Among 11 crystals of space group Pmm2, one with a minimum optical phonon frequency of 72 cm⁻¹ (tolerance 3 cm⁻¹) is sought. Each candidate is calculated in turn with PET-OMat-S in UPET 0.3.1.

Earlier calculations give the bulk modulus of each candidate:

```
candidate    bulk modulus (GPa)
Sr2InSbS6                    39
Ti3TaSi4                    145
Ti2TaNbSi8                  143
NiCuAuPt                    172
AgIrW2                      258
ZnAg6Si                      86
MgCuSeS                      60
CaMgAsI                      23
Ga6Sb5P                      47
La4Mn3FeSi4                  21
Ti2VMoSi4                   155
```

Guide: for crystals of space group Pmm2, earlier results show a higher minimum optical phonon frequency mostly where the bulk modulus is higher.

The first run, for Ti2VMoSi4, gives 125 cm⁻¹.

Above the target, so a lower bulk modulus is needed: La4Mn3FeSi4, at 21 GPa, gives 73 cm⁻¹.

This matches 72 cm⁻¹ within the tolerance, so this crystal is the one looked for.